The aim is to find the shear strain between [1-100] and [11-20] that brings the band gap of GaAgO2 (R-3m) to 1.96 eV with a tolerance of 0.01 eV. Calculations are carried out at the HSE06 level in VASP. The geometries used here were obtained from earlier relaxations with PBEsol. No settings other than 0, +2.25, +4.5 and +6.75 % were included in the calculations.

At 0 %, the first run returns 2.06 eV. With the extreme setting yielding an excessive value in the first run, the remaining candidates all lie on a single side. The subsequent calculation at +4.5 % returns 1.99 eV. A linear estimate based on the last two runs places the target near +6.4 %. The closest setting available is +6.75 %, which yields 1.96 eV. Agreement with 1.96 eV is thus achieved within the tolerance, concluding the search after three runs.